AlCuO2 (R-3m): change in volume per atom against pressure

Target: change in volume per atom of AlCuO2 (R-3m) at −2.93 % ± 0.10 %. Variable: pressure. Method LDA, program Quantum ESPRESSO. Runs are available only at 2, 4, 6 and 8 GPa.

Start at 8 GPa. Result: −3.87 %. Result of the first run is below the target. That run already sat at the limit of the range, so the search can only move one way. 6 GPa gives −2.97 %. The result is close enough to −2.93 %. Search ends.